The aim is to find, among 9 crystals of two elements, a crystal whose density is 18.563 g/cm³ to within 0.200 g/cm³. Candidates were calculated one after another using MACE-MPA-0 in MACE 0.3.16. The table below lists the mean atomic mass of each candidate, which is already known.

| candidate | mean atomic mass (u) |
|---|---|
| HfS2 (fluorite) | 81 |
| Cr3Ge (Cmmm) | 57 |
| WGe2 (I4/mmm) | 110 |
| PdPt3 (Cu3Au type) | 173 |
| Nb3Sn (Pm-3n) | 99 |
| Ge2Sn (C2/m) | 88 |
| RhMo2 (fluorite) | 98 |
| VPd3 (Cu3Au type) | 93 |
| SnO2 (C2/m) | 50 |

Within crystals of two elements, the mean atomic mass and the density have mostly risen together in earlier results, those with a higher mean atomic mass having a higher density. The next candidate is chosen accordingly.

1. Starting with HfS2, the result is 6.646 g/cm³.
2. The next candidate is PdPt3, selected for its higher mean atomic mass of 173 u, since the previous value was too low. Its result is 18.480 g/cm³.

This is the crystal that was looked for, and the search concludes after two runs.